### Screening of crystals of space group C2/m for a specified band gap

This memo sets out a search among 10 crystals of space group C2/m for a band gap of 6.051 eV within 0.200 eV, calculating one candidate at a time with HSE06@PBE in GPAW 26.7.0. The geometries used here are those obtained from an earlier relaxation with PBE. The candidates and their known mean atomic masses are listed below.

| candidate | mean atomic mass (u) |
|---|---|
| Na3LiH8Cl4O4 | 14.5 |
| Ba2LaNbO6 | 60.2 |
| Mg2Al3GaO8 | 23.4 |
| Zr2PtSnS8 | 62.7 |
| MgSnC2N4 | 27.9 |
| Rb4PdPtC4 | 69.1 |
| Sr4NbBiO8 | 55.7 |
| Ca4SbPI2 | 70.9 |
| NaLiCO3 | 15.0 |
| Ga4GeO8 | 36.9 |

Earlier results for crystals of space group C2/m show that those with a higher mean atomic mass mostly have a smaller band gap. This guides the choice of candidates.

1. The first candidate is Zr2PtSnS8, with a band gap of 1.319 eV.
2. Next comes Na3LiH8Cl4O4, chosen for its lower mean atomic mass of 14.5 u because the last result was too low, and it yields 6.381 eV.
3. The straight line through the two latest results meets the target at a mean atomic mass of about 17.6 u. Among the remaining crystals NaLiCO3, with 15.0 u, is closest, and its result is 6.000 eV.

That identifies the crystal sought. The search is complete after three runs.